### Looking through crystals that contain aluminium for a given mean nearest-neighbour distance

Let's find which of 9 crystals that contain aluminium reaches a mean nearest-neighbour distance of 2.74 Å, within 0.03 Å. The mean nearest-neighbour distance of each candidate comes from PBE in CP2K 2026.2, one at a time. We start with the mean atomic mass, which is known for all of them.

```
candidate       structure  mean atomic mass (u)
InAlN2             Pmn2_1                 42.45
Mg2Al5             I4/mmm                 26.22
Nb4Zn2Al6AgSi3       Pmm2                 53.53
Al3NiCu2             Fmm2                 44.46
Ti3TaAl6Ni2          P2/m                 50.32
AlCo              WC type                 42.96
ScAlBi2              R-3m                122.47
HfAl3              I4/mmm                 64.86
La2YAl3O9            Cmmm                 39.44
```

We can lean on what is known for crystals that contain aluminium. There, those with a higher mean atomic mass have mostly shown a larger mean nearest-neighbour distance, and this guides the choice. So we try La2YAl3O9 first, and the mean nearest-neighbour distance is 2.04 Å. We're under the target, so the next candidate should have a higher mean atomic mass. HfAl3 has 64.86 u, and it comes out at 2.79 Å. A linear estimate from the last two results points to a mean atomic mass of roughly 63.17 u. So we take Nb4Zn2Al6AgSi3, whose mean atomic mass is 53.53 u, and get 2.65 Å. So where does that leave us? Going by the results so far and the rule we used to steer the search, the crystal we want should have a mean atomic mass somewhere between 53.53 u and 64.86 u. None of the candidates we haven't tried yet falls in that window. The closest we got was HfAl3, at 2.79 Å, so after three runs this is where the search ends without a match.